Search over biaxial strain in the (001) plane for a target density of InPt3 (Cu3Au type)

Which biaxial strain in the (001) plane gives InPt3 (Cu3Au type) a density of 18.478 g/cm³ within 0.010 g/cm³? Calculations with PBEsol in the unnamed code answer this. No settings other than -1.5, -1, -0.5 and 0 % can be run.

The first run, at −1 %, gives 18.406 g/cm³. The current value is too low. It is known that stretching a crystal usually lowers its density. Accordingly, −1.5 % comes next and yields 18.479 g/cm³. That matches the target of 18.478 g/cm³ within the tolerance, and the search stops here. Exactly 18.478 g/cm³ would lie at about −1.493 %, interpolated between the runs.